# Films with (111) faces screened for a prescribed ionisation energy

The aim is to identify which of 10 films with (111) faces has an ionisation energy of 4.862 eV within 0.100 eV. Candidates are calculated one after another with r2SCAN in GPAW. The crystal structures used here had been relaxed beforehand with PBEsol.

For each candidate, the band gap obtained in earlier calculations is shown below.

```
candidate      crystal structure                               film  band gap (eV)
Ge(111)                  diamond                   16.4 Å, H-capped            0.6
LaB6(111)                  Pm-3m                              4.8 Å            0.3
Si4Br(111)                     –  13 Å, H-capped, Br at the surface            1.0
Mg2Sn(111)          antifluorite                             15.6 Å            0.5
Li2O(111)           antifluorite                             10.6 Å            3.4
Si4F(111)                      –   13 Å, H-capped, F at the surface            1.0
Si4H(111)                      –   13 Å, H-capped, H at the surface            1.2
Si(111)                  diamond                   15.7 Å, H-capped            1.1
PbF2(111)               fluorite                             17.0 Å            4.6
Cs2HfCl6(111)              Fm-3m                             11.9 Å            4.8
```

Among films with (111) faces, earlier results show that the ionisation energy is mostly higher where the band gap is larger. The candidates are chosen with this in mind. The calculation of PbF2(111) is carried out first and gives 6.762 eV. This result is above the target, so a crystal with a smaller band gap is taken next: Si(111), whose band gap is 1.1 eV. It gives 4.880 eV. With this result inside the tolerance, the crystal is identified as the one sought, after two runs.